Identifying a crystal of suitable formation energy among crystals that contain magnesium

Among 15 crystals that contain magnesium, the aim is to find one whose formation energy equals -1.499 eV/atom to within 0.090 eV/atom. Candidates are calculated one after another with PBE in VASP.

The volume per atom of the candidates, as obtained in earlier calculations, is summarised in the following table.

```
candidate,structure,volume per atom (Å³)
MgZn3S4,P-43m,20.89
Mg3TeSeS,Imm2,27.78
MgFe2B2,I4/mmm,10.01
Mg2GeSn2O8,C2/m,12.18
Mg6Al3BS12,Pm,20.35
MgSnTe2,P4/mmm,30.02
Mg3CdTe3S,Pmm2,31.56
Mg3BeO4,Cm,10.80
Mg4SiSnO8,F-43m,10.71
Li2MgAg,P4/mmm,17.92
Mg3PbS4,Pm-3m,20.69
MgPdO2,Pmna,12.39
Mg2ZnO3,C2/c,9.79
Mg4Se3S,R3m,25.89
MgCu2Si2O6,R-3,12.30
```

Earlier results for crystals that contain magnesium show that those with a larger volume per atom mostly have a higher formation energy. This guides the choice of candidates.

1. The calculation for Li2MgAg, taken first, yields -0.171 eV/atom.
2. The result lies above the target. The search therefore moves to Mg2ZnO3, whose volume per atom is smaller at 9.79 Å³, and obtains -2.256 eV/atom.
3. A straight line through the previous two results reaches the target at a volume per atom of about 12.74 Å³. Calculating MgPdO2, the closest remaining candidate at 12.39 Å³, gives -1.510 eV/atom.

The search ends with MgPdO2, whose value of -1.510 eV/atom meets the target after three runs.